For ZrC (rock salt), the question is which share of Zr replaced by Ta gives a Debye temperature of 488.2 K, within 8.0 K. Calculations with PET-OMAD-S, run in UPET, are used to answer it. Keep in mind that runs exist only for 0, 25, 50, 75 and 100 %, so the answer must be one of these settings.

Run one is made at 0 %. It gives 647.5 K. The search began at one boundary of the settings, where the value proved too high. Moving to the only side left, it tries 50 % and finds 570.7 K. The value came closer to the target but did not reach it, so the next run is at 100 %, further along. The result is 488.4 K. That result is close enough to the target of 488.2 K, and no further runs are needed.